This search looks for the strain along [100] under uniaxial stress that gives GeO2 (rutile) a lattice thermal conductivity at 300 K of 35.10 W/(m K), allowing 0.20 W/(m K). All runs are done in UPET with PET-OMat-S+D3(BJ). The available settings are restricted to -1, 0, +1 and +2 %.

Starting point: 0 %, with a result of 37.80 W/(m K). Above target. To find the direction, the next run is made at +2 %, which gives 35.19 W/(m K). The value is within the tolerance. The search ends.